We have 11 point defects in crystals that contain hafnium, and we want to find one with a maximum gap near the Fermi level of 0.205 eV, within 0.030 eV. The maximum gap near the Fermi level is calculated with rVV10 in the unnamed plane-wave code, one candidate at a time. Here are the candidates together with their changes in volume per atom, taken from earlier calculations.

| candidate | crystal structure | defect | change in volume (%) |
|---|---|---|---|
| ZrHfO4 | P-4m2 | 25% Y | 2.17 |
| ZrHf2Se4S2 | Cm | Br-doped, cell of 27 atoms | 0.68 |
| Hf2PtS6 | P-3m1 | I-doped, cell of 36 atoms | 2.15 |
| ZrHfTiS6 | P3m1 | Se-doped, cell of 36 atoms | 0.74 |
| HfS2 | CdI2 type | Se-doped, cell of 27 atoms | 0.91 |
| HfS3 | P2_1/m | Te-doped, cell of 32 atoms | 2.51 |
| Zr2Hf3SeS9 | Cm | P-doped, cell of 30 atoms | -0.79 |
| HfPtSn2S8 | P3m1 | Se-doped, cell of 36 atoms | 0.68 |
| Hf2SnSe3S3 | P3m1 | Al-doped, cell of 36 atoms | -2.58 |
| HfSe2 | CdI2 type | Mn-doped, cell of 27 atoms | -1.49 |
| HfSnSe2S2 | P3m1 | F-doped, cell of 24 atoms | -1.70 |

Earlier calculations on point defects in crystals that contain hafnium show a trend that guides our choice: crystals of this kind with a larger change in volume per atom mostly have a larger maximum gap near the Fermi level.

1. We start with ZrHfO4 with 25% Y, whose maximum gap near the Fermi level comes out as 4.120 eV.
2. To bring the value down, a crystal with a smaller change in volume per atom is needed. Al-doped Hf2SnSe3S3, with a change in volume per atom of -2.58 %, gives 0.229 eV.

We can stop here: this crystal meets the target of 0.205 eV.